Looking through crystals of the Cu3Au type for a set value of density

We have 14 crystals of the Cu3Au type and want the one whose density is 7.3 g/cm³, give or take 0.5 g/cm³. Using HSE06 in the unnamed plane-wave code, we compute the density candidate by candidate.

Here are the candidates with their known mean atomic mass:

| candidate | mean atomic mass (u) |
|---|---|
| CoAu3 | 162.46 |
| AgPt3 | 173.28 |
| CoAg3 | 95.64 |
| VIr3 | 156.90 |
| Ti3Ga | 53.33 |
| CdPt3 | 174.41 |
| Fe3Pt | 90.65 |
| Ti3Al | 42.65 |
| VRu3 | 88.54 |
| AlPt3 | 153.06 |
| AlCu3 | 54.41 |
| Cu3Ge | 65.82 |
| Ti3In | 64.61 |
| Fe3As | 60.61 |

Among crystals of the Cu3Au type, a higher mean atomic mass mostly goes with a higher density, according to earlier results. That helps us pick the next candidate.

First up is Cu3Ge, with a density of 8.6 g/cm³. Above the target, so we choose Ti3Ga, whose mean atomic mass of 53.33 u is lower, and obtain 5.5 g/cm³. By a linear estimate, the target should sit at a mean atomic mass near 60.58 u. So we try Fe3As, whose mean atomic mass of 60.61 u is closest, and obtain 7.7 g/cm³. That matches 7.3 g/cm³ within the tolerance, so this crystal is our answer.